**Finding a target basal-plane thermal expansion coefficient at 300 K among crystals of space group P-3m1**

Calculations with PBEsol in VASP are used to identify which of 13 crystals of space group P-3m1 has a basal-plane thermal expansion coefficient at 300 K of 8.4 ×10⁻⁶/K, to within 0.3 ×10⁻⁶/K. They are done one candidate at a time. For each candidate, the shear modulus has already been calculated. These values are collected in the following table.

```
candidate	shear modulus (GPa)
BaMg2Sb2	25.8
BaMg2P2	39.5
CdPb2Se3	23.9
Sc2AlN3	156.8
BaMg2Bi2	22.5
BaMg2As2	35.0
Pb3Te2S	28.1
Al3Cu2	49.9
SrMg2Sb2	27.0
AgPt	62.1
Y2SO2	69.8
ZrTaN2	196.1
NiCuSb2	44.2
```

Earlier results for crystals of space group P-3m1 show that those with a higher shear modulus mostly have a smaller basal-plane thermal expansion coefficient at 300 K. This guides the choice of the next candidate. We begin with NiCuSb2, which gives 12.2 ×10⁻⁶/K. The value is above the target, which points to a higher shear modulus. Accordingly, Y2SO2 (shear modulus 69.8 GPa) is calculated and gives 7.8 ×10⁻⁶/K. According to a straight line through the last two points, the target lies at a shear modulus of about 66.3 GPa. The remaining candidate closest to this is AgPt (62.1 GPa), giving 10.8 ×10⁻⁶/K. In total, three runs were carried out. Their results, like the rule used to choose candidates, indicate that the wanted crystal should have a shear modulus between 62.1 GPa and 69.8 GPa. Since no untried candidate lies within these bounds, the search stops at this point. The nearest value obtained was 7.8 ×10⁻⁶/K, for Y2SO2.